## Adjusting thickness of a film with (110) faces to reach a target band gap for GaP (zinc blende)

Which thickness of a film with (110) faces gives GaP (zinc blende) a band gap of 1.825 eV, within 0.010 eV? Each run is an HSE06@PBE calculation in GPAW. Before the calculations, each structure was relaxed using PBE. Only the settings 3.9, 7.8, 11.7 and 15.6 Å are open for runs.

The first run, at 7.8 Å, gives 1.964 eV. Too high. One run does not show which way to go, so a second run is made at 3.9 Å: 2.632 eV. Wrong direction. Next run on the other side, at 11.7 Å: 1.865 eV. The last step moved toward the target but fell short, so 15.6 Å is next. It gives 1.831 eV. This meets the target within the tolerance, and no further runs are needed.